## Finding a target volume per atom for HfMo3N4 (P-3m1) by varying the biaxial strain in the (0001) plane

Here we search for the biaxial strain in the (0001) plane that gives HfMo3N4 (P-3m1) a volume per atom of 9.972 Å³, with a tolerance of 0.030 Å³, by running PBEsol calculations in VASP 6.6.1. Runs are available at -4.5, -3, -1.5 and 0 % and at no other settings.

To begin, we try -3 %. The result is 9.770 Å³. The result is too low, and stretching a crystal usually gives it more volume. Following that, we choose -1.5 % for the next run and obtain 9.991 Å³. This result is close enough to the target, so the search stops after two runs.